**Which biaxial strain in the (001) plane gives ZnCd4Te5 (Imm2) the volume per atom I want**

At which biaxial strain in the (001) plane does the volume per atom of ZnCd4Te5 (Imm2) reach 33.00 Å³, within 0.04 Å³? I answered this with r2SCAN calculations in VASP 6.6.1. Runs are possible at -3, -2, -1 and 0 % and at no other settings.

I started at 0 %, which gives 33.81 Å³. The result so far is too high. Since stretching a crystal usually gives it more volume, I moved to −1 %, which gives 33.57 Å³. The linear estimate from the last two points is about −3.4 %. I ran the closest available setting, −3 %, and got 33.02 Å³. This meets the target of 33.00 Å³ within the tolerance, and I stopped after three runs.

All runs mentioned so far, in the order I made them:

| strain (%) | volume per atom (Å³) |
|---|---|
| 0 | 33.81 |
| −1 | 33.57 |
| −3 | 33.02 |